## Selection of crystals of space group P4/mmm by volume per atom

r2SCAN+rVV10 calculations in the unnamed plane-wave code are used to find, among 11 crystals of space group P4/mmm, one with a volume per atom of 6.5 Å³. A result within 1.0 Å³ counts as a match. Candidates are calculated one by one. The mean atomic mass of each candidate is already known and listed below.

```
candidate,mean atomic mass (u)
ZrPbI6,132.48
Sr2SO,55.82
RhAsF6,36.48
ZrHgCl6,63.06
Tl2PbCl4,108.25
LaTlS2,101.85
CaSiH6,9.28
CsAsH4,35.31
ZnBF5,24.45
SrSiH6,15.22
SbAsSe4,85.43
```

Among crystals of space group P4/mmm, those with a higher mean atomic mass mostly have a larger volume per atom. The search uses this as a guide.

Starting with Tl2PbCl4 gives 32.3 Å³. This is too high. A crystal with a lower mean atomic mass is next: CaSiH6, with 9.28 u. It gives 7.1 Å³. This crystal is the one sought. The search ends.